Adjusting biaxial strain in the (0001) plane to reach a target volume per atom for HfSe2 (CdI2 type)

The aim here is to find the biaxial strain in the (0001) plane for which HfSe2 (CdI2 type) has a volume per atom of 23.011 Å³, to within 0.100 Å³. Calculations were carried out with GPAW at the PBE+D3(BJ) level. Runs are available at -3, -1.5, 0, +1.5 and +3 % and at no other settings.

The initial setting of +1.5 % results in 24.759 Å³. The value obtained so far is too high. Since stretching a crystal usually gives it more volume, the next run was made at -1.5 %, which gives 23.590 Å³. The last two values, joined by a straight line, point to about -3.0 %. Since -3 % is the closest available setting, it was used next and gives 23.009 Å³. This lies within the tolerance, and the search ends here.